# Tuning the lattice parameter a of TiTa2Nb2Ru5 (P4/mmm) through the pressure

For TiTa2Nb2Ru5 (P4/mmm), we search for the pressure that gives a lattice parameter a of 3.0535 Å, within 0.0010 Å, using r2SCAN as implemented in VASP 6.6.1. We compute this quantity only at 0, 2.5, 5 and 7.5 GPa.

The first run, at 0 GPa, gives 3.0634 Å.

The value so far is too high. Since pressure usually shortens the lattice parameters, the next run uses 2.5 GPa, which gives 3.0535 Å.

With this value inside the tolerance around the target of 3.0535 Å, the search concludes.